In this exercise we look for the pressure at which WMo (R-3m) has a Fermi velocity of 6.96 ×10⁵ m/s, within 0.01 ×10⁵ m/s. The calculations are done with PBEsol in FLEUR MaX-R8.1. Only the settings 0, 3, 6 and 12 GPa are open to calculation, so the search proceeds over this list alone.

At 12 GPa, the starting point, the result is 7.03 ×10⁵ m/s.

The first run sat at the very edge of the available settings, and its value came out too high. That leaves only one direction in which to move, so the next run uses 6 GPa. The result is 6.96 ×10⁵ m/s.

Since this is close enough to the target of 6.96 ×10⁵ m/s, no further runs are needed.